The question is this. At which strain along [0001] under uniaxial stress does the density of ZnCdSiGeO6 (R3) reach 6.00 g/cm³, within 0.01 g/cm³? We answer it with calculations using r2SCAN in VASP 6.6.1. Runs can only be made at 0, +1, +2 and +3 %.

Our first run is at 0 %. It yields 6.09 g/cm³.

Here the result is too high. Since stretching a crystal usually lowers its density, we can tell where to look rather than guess. The next run uses +1 %, and it yields 6.05 g/cm³.

A straight line through the last two runs reaches the target at about +2.2 %. The nearest available setting is +2 %, which gives 6.00 g/cm³.

That is close enough to 6.00 g/cm³, and we can stop here.